### Density screening of crystals of space group P4/mmm

The task is to find which of 11 crystals of space group P4/mmm has a density of 7.8 g/cm³, within 0.3 g/cm³. We calculate the density one candidate at a time with HSE06 in the unnamed code. We have the mean atomic mass for all candidates in advance, as listed here.

| candidate | mean atomic mass (u) |
|---|---|
| Al3NiCu2 | 44 |
| Ti2AlW | 77 |
| TiAl5Ir | 54 |
| RuPb2 | 172 |
| Ru4SiGe | 84 |
| GaAu5P | 155 |
| Y3Zn2Cu | 77 |
| NbVMo2 | 84 |
| Nb3Co2Cu | 77 |
| AlRu3W2 | 116 |
| CdPt | 154 |

Within crystals of space group P4/mmm, a higher mean atomic mass mostly means a higher density, as earlier results show. This trend steers the selection. The search begins with GaAu5P. Its density comes out at 14.4 g/cm³. That is too high, so the next candidate has a lower mean atomic mass: Ti2AlW, at 77 u. It gives 7.9 g/cm³. This crystal meets the target of 7.8 g/cm³, so the search ends after two runs.